Goal: a surface energy of 0.360 J/m², within 0.080 J/m², among 10 films with (010) faces. One candidate per run, calculated with LDA in CP2K.

Each candidate's mean nearest-neighbour distance, as obtained in earlier calculations, is given here.

```
candidate      crystal structure    film  mean nearest-neighbour distance (Å)
Ge3TeSeS(010)                 Cm   4.0 Å                                 2.51
ZrNiSi2(010)              Pmn2_1  11.3 Å                                 2.40
Ni2SiGe(010)              P2_1/m  10.1 Å                                 2.24
In2IBr(010)                 Amm2   4.6 Å                                 2.99
Cu2GeSe3(010)               Imm2  17.5 Å                                 2.33
NaNO2(010)                  Imm2  10.8 Å                                 1.53
Mo2C(010)                   Pbcn  12.1 Å                                 2.06
ZrGe(010)                   Pnma   7.9 Å                                 2.60
SnS(010)                    Pnma   8.1 Å                                 2.52
Sn3Te2Se(010)               C2/m  13.1 Å                                 2.86
```

Within films with (010) faces, candidates with a larger mean nearest-neighbour distance have mostly shown a lower surface energy in earlier results, which directs the selection. Cu2GeSe3(010) comes first and gives 0.470 J/m². To lower the result, Ge3TeSeS(010) is tried, with a larger mean nearest-neighbour distance of 2.51 Å. It gives 0.367 J/m². This is the crystal being looked for. The search ends after two runs.